Finding the pressure that gives TiAlW (P-6m2) a target lattice parameter a

We determine the pressure at which TiAlW (P-6m2) has a lattice parameter a of 4.5025 Å. The tolerance is 0.0030 Å. Calculations use r2SCAN as implemented in the unnamed code. Calculations are available only at 0, 2.5, 5 and 7.5 GPa.

At 0 GPa, the first calculation yields 4.5226 Å.

The result to date is too high. The next step follows from the fact that pressure usually shortens the lattice parameters. Setting 5 GPa gives 4.4796 Å.

The last two runs define a straight line. This line meets the target at about 2.3 GPa. We use 2.5 GPa, the nearest available setting, and obtain 4.5006 Å.

With this result inside the tolerance, the search stops.